Screening crystals of four elements by volume per atom

Among 12 crystals of four elements, I looked for one with a volume per atom of 24.9 Å³, within 0.5 Å³, calculating one at a time with PBE+D4 in VASP 6.6.1.

The mean atomic mass was already known for every candidate, as listed below.

| candidate | mean atomic mass (u) |
|---|---|
| GaInAsP (I2_12_12_1) | 72.61 |
| AlInSbAs (Pmm2) | 84.62 |
| CuHgTeS (P3m1) | 105.95 |
| NaSr3SbO6 (R-3c) | 45.78 |
| AlGa4SbAs4 (Imm2) | 72.73 |
| Sr2AlSbO6 (Fm-3m) | 42.00 |
| NaSr3BiO6 (R-3c) | 53.71 |
| AlGaSbAs (P3m1) | 73.35 |
| Ga2In2SbP3 (Amm2) | 72.97 |
| GaCuTeSe (P4/mmm) | 84.96 |
| Al2Ga2AsP3 (Fmm2) | 45.16 |
| AlGaIn2O6 (P-6m2) | 42.23 |

For crystals of four elements, previous results suggest that the mean atomic mass and the volume per atom mostly rise together. Candidates with a higher mean atomic mass should therefore have a larger volume per atom, and I chose on that basis.

1. First up was GaInAsP, with a result of 24.0 Å³.
2. To bring the value up, I chose AlGaSbAs, with a higher mean atomic mass of 73.35 u, and it gave 25.6 Å³.
3. To bring the value down, I chose AlGa4SbAs4, with a lower mean atomic mass of 72.73 u, and it gave 23.9 Å³.
4. Too low, so I picked Ga2In2SbP3, whose mean atomic mass of 72.97 u is higher. Its result was 24.8 Å³.

This one fits, and the search ended after four runs.